Using HSEsol in the unnamed code, the minimum direct gap is calculated for candidates from a set of 9 crystals that contain sulfur, one after another, until one reaches 1.83 eV within 0.07 eV. All structures had first been relaxed using PBE, and these calculations start from the relaxed geometries.

Each candidate's mean atomic mass is known beforehand and appears in the following table.

\begin{tabular}{lr}
\hline
candidate & mean atomic mass (u) \\
\hline
Sc2HgS4 (P-42m) & 59.82 \\
Zn3Cd3Se5S (P3m1) & 80.02 \\
Pb2TeS (P4/mmm) & 143.51 \\
Al2HgS4 (P-42m) & 54.68 \\
ZrTiS4 (Pmmn) & 44.56 \\
PbS (rock salt) & 119.63 \\
Sn2Pb4TeSeS4 (Amm2) & 116.75 \\
In2HgS4 (P-42m) & 79.78 \\
Ga2HgS4 (P-42m) & 66.90 \\
\hline
\end{tabular}

Earlier results for crystals that contain sulfur show that those with a higher mean atomic mass mostly have a smaller minimum direct gap. This guides the choice of candidates.

The calculation for Al2HgS4, the first candidate, gives 2.47 eV.

The value exceeds the target. The next choice is Zn3Cd3Se5S, which has a higher mean atomic mass of 80.02 u, and the calculation gives 1.51 eV.

From the last two results, a linear estimate puts the target at a mean atomic mass of about 71.57 u. The best match among the remaining candidates is Ga2HgS4, with 66.90 u. It gives 2.07 eV.

Drawing a straight line through the two most recent results points to a mean atomic mass near 72.52 u. Among the crystals left, In2HgS4, at 79.78 u, is nearest, and its result is 1.83 eV.

That result is within the tolerance, so this is the crystal that was sought.